Selecting crystals that contain aluminium by minimum direct gap

Which of 13 crystals that contain aluminium has a minimum direct gap of 3.53 eV, within 0.10 eV? The minimum direct gap is calculated with PBE in VASP 6.6.1, one candidate at a time. Earlier calculations already provide the mean nearest-neighbour distance for each candidate. These values are:

| candidate | structure | mean nearest-neighbour distance (Å) |
|---|---|---|
| Al5BN6 | R32 | 1.7373 |
| Al2O3 | R-3 | 1.8648 |
| LuNb2AlO8 | Cm | 1.9225 |
| MgAl2SnO6 | R32 | 1.9284 |
| Al3SbAs2 | Cm | 2.5166 |
| ScAl3O6 | P-3m1 | 1.9089 |
| NaAlO2 | Fd-3m | 2.1305 |
| LuMgAlC2 | P-4m2 | 2.2375 |
| Al5GaAs4P2 | Cm | 2.4263 |
| Al3GaP4 | P-43m | 2.3832 |
| AlIn4P5 | Imm2 | 2.4980 |
| Sc4AlIn2N7 | R3m | 2.2361 |
| Al2GaAsN2 | P2_1 | 2.0223 |

Within crystals that contain aluminium, earlier results link a larger mean nearest-neighbour distance to a smaller minimum direct gap in most cases. Candidates are chosen with this in mind.

First, MgAl2SnO6 is calculated. Its minimum direct gap is 1.52 eV.

Too low. Next is Al5BN6, whose mean nearest-neighbour distance is smaller at 1.7373 Å. Result: 3.54 eV.

With this result the crystal in question is found, after two runs.